Tuning the maximum zone-centre phonon frequency without LO shift of Bi2SeO2 (I4/mmm) through the pressure

Question: at which pressure does the maximum zone-centre phonon frequency without LO shift of Bi2SeO2 (I4/mmm) reach 430.38 cm⁻¹, within 1.00 cm⁻¹? Calculations with PBE in CP2K 2026.2 answer it. We can run at 0, 1.5, 3 and 4.5 GPa only.

First run at 0 GPa: 422.25 cm⁻¹.

The opening run took the outermost setting and fell short of the target. This leaves a single direction open. Moving to 3 GPa gives 439.34 cm⁻¹.

The linear estimate from the last two runs is about 1.4 GPa, so the next run is at 1.5 GPa, the nearest setting: 431.04 cm⁻¹.

This is within tolerance of the target, so the search ends.